We want to find, among 14 crystals that contain fluorine, a crystal whose volume per atom is 19.57 Å³, allowing 0.50 Å³. The volume per atom is calculated for one candidate after another with r2SCAN in the unnamed plane-wave code.

The mean atomic mass is already known for each candidate, as listed below.

| candidate | mean atomic mass (u) |
|---|---|
| LaTeF (P6_3mc) | 95 |
| BaTiF6 (R-3m) | 37 |
| LiAsF6 (R-3) | 24 |
| FeF2 (rutile) | 31 |
| RbBe2BO3F2 (R32) | 22 |
| Sr2CdSe2F2 (P-4m2) | 69 |
| BaLiF3 (cubic perovskite) | 40 |
| Sr2Ti2P2OF2 (I4/mmm) | 43 |
| CsRb3F4 (Pm-3m) | 58 |
| BaF2 (fluorite) | 58 |
| Cs2SiF6 (Fm-3m) | 45 |
| K2GeF6 (P-3m1) | 29 |
| ZnTlF3 (cubic perovskite) | 65 |
| LiF (rock salt) | 13 |

In earlier results for crystals that contain fluorine, the mean atomic mass and the volume per atom mostly rise together: a higher mean atomic mass tends to come with a larger volume per atom. This informs which candidate we take.

The search begins with LaTeF, whose volume per atom turns out to be 28.22 Å³.

The result exceeds the target. Next comes CsRb3F4, with a lower mean atomic mass of 58 u, and it gives 23.75 Å³.

Too high. The next candidate, BaLiF3, has a lower mean atomic mass of 40 u and gives 12.63 Å³.

Treating the last two results as lying on a straight line, we expect the target near a mean atomic mass of 51 u. We take Cs2SiF6, whose mean atomic mass of 45 u is closest, and get 19.48 Å³.

With this crystal the target of 19.57 Å³ is met, and the search ends after four runs.